For Ni3PtSi4 (Pm), the strain along [001] under uniaxial stress is varied until the density comes to 8.01 g/cm³ within 0.01 g/cm³. Method: PET-OMAD-S, program: UPET. Only the settings -2.4, -1.2, 0, +1.2 and +2.4 % are available for calculation.

Run 1, at 0 %: 7.95 g/cm³.

The value so far is too low. Since stretching a crystal usually lowers its density, the next setting was taken on the side this indicates: -2.4 %, which gave 8.02 g/cm³.

This is within the tolerance, and the search ends.

For exactly 8.01 g/cm³, interpolation between runs gives about -2.06 %.